## Screening volumes per atom of crystals that contain cadmium

Which of 16 crystals that contain cadmium has a volume per atom of 28.7 Å³, within 0.7 Å³? Candidates are calculated one at a time with PBE+D3(BJ) in CP2K. Candidates and their known mean atomic mass:

```
candidate   structure  mean atomic mass (u)
CdO         rock salt                  64.2
InCd2          I4/mmm                 113.2
Cd2SeSO8         Amm2                  38.7
CdSiAs2         I-42d                  72.6
CdSnO2         P2_1/m                  65.8
Cd2SeS            R3m                  84.0
CdTe         wurtzite                 120.0
CaCd2P2         P-3m1                  65.4
ZnIn4CdO8       F-43m                  54.6
CdCuS2           P3m1                  60.0
MgCdSn2O6          R3                  47.0
CdAg2GeSe4       Aem2                  89.6
Cd3Se2S            Cc                  87.9
ZnCdTeSe         Pmm2                  96.1
In2CdSe4          I-4                  94.0
CdSnBiP           R3m                 117.8
```

Guiding the choice: in earlier results for crystals that contain cadmium, those with a higher mean atomic mass mostly had a larger volume per atom.

1. For Cd3Se2S, the first candidate, the calculated volume per atom is 27.6 Å³.
2. With the value too low, In2CdSe4 comes next for its higher mean atomic mass of 94.0 u, and it gives 28.6 Å³.

Close enough to 28.7 Å³. This crystal is the one, found after two runs.